Calculations with RPBE in Elk are used to find, among 8 crystals that contain nitrogen, one with a density of states near the Fermi level of 0.43 states/eV per atom within 0.01 states/eV per atom. Each calculation treats a single candidate. All calculations use structures relaxed beforehand with PBE. The following table lists the candidates together with the mean atomic mass of each, already known.

```
candidate	mean atomic mass (u)
TaMoN2 (P-6m2)	76.2
Zr3NbN4 (Cmmm)	52.8
Zr5CN4 (R-3m)	52.4
ZnBi3N (Pm-3m)	141.3
TiN (rock salt)	30.9
NbMoN2 (P-3m1)	54.2
ZnIr3N (Pm-3m)	131.2
GaSbN2 (P-4m2)	54.9
```

Earlier results for crystals that contain nitrogen show that those with a higher mean atomic mass mostly have a higher density of states near the Fermi level. This guides the choice of the next candidate.

The first calculation, for ZnIr3N, yields a density of states near the Fermi level of 0.78 states/eV per atom.

Too high a result calls for a lower mean atomic mass. The candidate TiN, at 30.9 u, gives 0.43 states/eV per atom.

This crystal is therefore the one sought, and the search ends.